### Selecting one of the crystals that contain calcium by mean nearest-neighbour distance

Among 12 crystals that contain calcium, one is sought whose mean nearest-neighbour distance equals 2.622 Å to within 0.050 Å. Calculations with MACE-MPA-0 in MACE 0.3.16 are made for a single candidate at a time.

For each candidate, the mean atomic mass is available in advance, as follows.

```
candidate           mean atomic mass (u)
BaCaTi2O6 (R3m)                     36.9
SrCaPb2Se6 (I-42m)                 101.6
CaBHO3 (P2_1/c)                     16.6
BaCaNb2O6 (P4/mmm)                  45.9
CaCO3 (Ama2)                        20.0
CaCd2As2 (P-3m1)                    82.9
Ca3GeS (Pm-3m)                      45.0
CaCu2O3 (Pmmn)                      35.9
Ca3GeS (Imma)                       45.0
CaCo2As2 (I4/mmm)                   61.6
CsCaIBr2 (Pmma)                     91.9
CaMgGe4O10 (P1)                     32.2
```

Among crystals that contain calcium, a higher mean atomic mass has mostly gone with a larger mean nearest-neighbour distance in earlier results. This trend is used to choose which candidate to try.

A first calculation, for BaCaNb2O6, returns 2.199 Å.

With the value below the target, a candidate with a higher mean atomic mass is needed, and CaCo2As2 (61.6 u) gives 2.488 Å.

This is too low, so a crystal with a higher mean atomic mass comes next: CsCaIBr2, whose mean atomic mass is 91.9 u. It gives 3.126 Å.

With the value above the target, a candidate with a lower mean atomic mass is needed, and CaCd2As2 (82.9 u) gives 2.811 Å.

On the basis of the search rule and the values obtained, the required mean atomic mass lies between 61.6 u and 82.9 u. None of the candidates not yet calculated has a mean atomic mass in this interval, and the search therefore stops here. The nearest value obtained was 2.488 Å, for CaCo2As2.